# Looking for the right ionisation energy among films that contain gallium

We are looking for a crystal with an ionisation energy of 5.389 eV, within 0.050 eV, among 10 films that contain gallium. The ionisation energy of each candidate is calculated with PBEsol in VASP 6.6.1, one by one.

The band gap of every candidate is known from previous calculations. Here they are:

| candidate | crystal structure | film | band gap (eV) |
|---|---|---|---|
| Ga2BN3(10-10) | – | 8 Å, B at the surface | 2.07 |
| GaInO3(100) | – | 13 Å, In at the surface | 1.80 |
| Ga3AsP2(100) | Cmc2_1 | 5.8 Å | 0.94 |
| Ga3In2As5(11-20) | R3m | 8.2 Å | 0.99 |
| Ga3AlN4(010) | Cm | 4.7 Å | 1.46 |
| Ga2InP3(100) | Imm2 | 7.9 Å | 1.19 |
| Al5Ga2In3N10(11-20) | – | 8 Å, Ga at the surface | 1.29 |
| YGaO3(001) | C2/m | 12.0 Å | 1.82 |
| AlGaInP3(010) | Imm2 | 7.9 Å | 1.14 |
| GaCuSeS(11-20) | P3m1 | 3.9 Å | 1.72 |

The choice is guided by a pattern seen earlier in films that contain gallium. Those whose band gap is larger mostly have a higher ionisation energy.

The first candidate is Ga3AlN4(010), with an ionisation energy of 5.588 eV. The value lies above the target. A crystal with a smaller band gap should help, so Al5Ga2In3N10(11-20) (1.29 eV) is next, giving 5.642 eV. The result for Al5Ga2In3N10(11-20) moved away from the target, against the rule of thumb, so the band gap is not all that counts. The search goes on. As the result is above the target, AlGaInP3(010) was chosen next for its smaller band gap (1.14 eV). This gives 5.375 eV. This crystal fits the target of 5.389 eV, and the search ends here.